This search determines the biaxial strain in the (0001) plane that brings the minimum direct gap of LiAlO2 (R-3m) to 8.63 eV, within 0.02 eV. Calculations use HSE06@PBE and are performed in GPAW. Structural relaxation was performed separately, with PBEsol. Runs are available only at the following settings: -1, -0.5, 0, +0.5 and +1 %.

First run: setting 0 %, result 8.42 eV. The value is too low, and the direction of change is not yet known. A second run at +1 % gives 8.16 eV. Assuming a linear dependence between the last two runs gives -0.81 %. The closest setting available, -1 %, yields 8.62 eV. This value lies within the tolerance around the target of 8.63 eV, so the search stops here.